One at a time, candidates from 11 crystals that contain cadmium are calculated with PBEsol in VASP 6.6.1, until one shows a formation energy of -0.64 eV/atom within 0.07 eV/atom.

Earlier calculations give the volume per atom of each candidate, as listed below.

| candidate | volume per atom (Å³) |
|---|---|
| ZrTiCd2O6 (P4/mmm) | 12.594 |
| Zn2CdSe2S (P3m1) | 23.174 |
| Be4CdS5 (R3m) | 16.014 |
| Cd6Te2SeS3 (Pmm2) | 28.282 |
| CdSb2O6 (P-31m) | 12.917 |
| Cd6Sb3As (R-3m) | 28.744 |
| CdNiTe2 (Cm) | 27.309 |
| Zn3Cd3SeS5 (P3m1) | 22.470 |
| Mg2ZnCdS2O2 (Pm) | 16.913 |
| Zn2CdTe2O (Cm) | 22.877 |
| Mg6Zn4CdHgO12 (P1) | 12.599 |

For crystals that contain cadmium, earlier results suggest that the formation energy is mostly higher where the volume per atom is larger. The choice of candidates follows this trend. For the first candidate, Mg2ZnCdS2O2, the result is -1.46 eV/atom. To bring the value up, a crystal with a larger volume per atom is chosen: Zn2CdSe2S, at 23.174 Å³. It gives -0.65 eV/atom. This is the crystal the search was looking for, found after two runs.